The task is to find, among 10 crystals of space group Pm-3m, one with a maximum zone-centre phonon frequency without LO shift of 192 cm⁻¹, within 5 cm⁻¹. Candidates are calculated one by one with PBEsol in CP2K.

Below are the candidates with their bulk modulus, taken from earlier calculations.

```
candidate  bulk modulus (GPa)
Sr3PCl3                 36.23
Ca3InO                  51.66
Sr3GaO                  40.89
Ca4Te3Se                43.59
Ba3ZnO                  32.85
Ca3ZnO                  48.70
Ba3GaO                  36.42
Sr3ZnO                  36.38
Sr3ZnO4                 99.96
Ca3GaO                  53.32
```

We rely on a trend seen in crystals of space group Pm-3m. There, the maximum zone-centre phonon frequency without LO shift is mostly higher when the bulk modulus is higher. The trend applies only to crystals of space group Pm-3m.

1. For the first candidate, Sr3ZnO4, the maximum zone-centre phonon frequency without LO shift is 354 cm⁻¹.
2. The result is above the target, so we pick a crystal with a lower bulk modulus. This is Sr3GaO, with 40.89 GPa. It yields 263 cm⁻¹.
3. Above target. We move to a lower bulk modulus and calculate Ba3ZnO, at 32.85 GPa. This gives 196 cm⁻¹.

Its result meets the target of 192 cm⁻¹. This crystal is the answer.